The aim was to find the biaxial strain in the (0001) plane at which the density of TiSiC2 (P3m1) reached 3.504 g/cm³, within 0.009 g/cm³. This was determined by calculations with PBEsol in GPAW 26.7.0. The calculations were restricted to -1, 0, +1 and +2 %, and no other settings were available.

The search began at -1 %, where the result was 3.628 g/cm³.

The current value was too high, and because stretching a crystal usually lowers its density, the search turned to the side this implied. At 0 % the result was 3.577 g/cm³.

A linear estimate from the last two runs placed the target near +1.4 %. The run was made at the closest available setting, +1 %, and gave 3.530 g/cm³.

The last two results, joined by a straight line, pointed to roughly +1.6 %. Since +2 % was the nearest available setting, the run was made there, giving 3.484 g/cm³.

Although the settings +1 % and +2 % were neighbours whose results enclosed the target of 3.504 g/cm³, neither result fell within the tolerance. The nearest value, 3.484 g/cm³, came from +2 %. A linear estimate between the two put the target at about +1.6 %.